Finding a target volume per atom among crystals that contain germanium

Goal: pick, from 14 crystals that contain germanium, a crystal with a volume per atom of 21.6 Å³ within 0.8 Å³. The volume per atom comes from PBE runs in VASP, one candidate at a time.

Below, the table shows the mean atomic mass already available for all candidates.

```
candidate            mean atomic mass (u)
Ti2GeO6 (C222)                      29.37
NiPtGe (P3m1)                      108.80
GePbBi2 (P3m1)                     174.45
PdIr3SiGe (Pmma)                   130.63
Zr3Ag4Ge2 (P-62m)                   94.49
Zr10Cr3Ge (Ama2)                    81.49
Nb2Fe3Ge (P6_3/mmc)                 71.00
Ge2Sn (P-6m2)                       87.99
Tm2CoGePb (C2/m)                   135.32
Ge6SnPb5 (P-4m2)                   132.54
WSiGe2O8 (Immm)                     40.43
GePb2C (P-4m2)                     124.76
ErNi9Ge4 (I4/mcm)                   70.43
MgMnGe2N4 (Cm)                      35.07
```

For crystals that contain germanium, earlier results link a higher mean atomic mass to a larger volume per atom in most cases, and the search follows this trend.

We start with NiPtGe, which gives 14.7 Å³.

That is too low, so the next candidate has a higher mean atomic mass: Tm2CoGePb, at 135.32 u. It gives 21.4 Å³.

That value meets the target, which identifies this crystal and ends the search.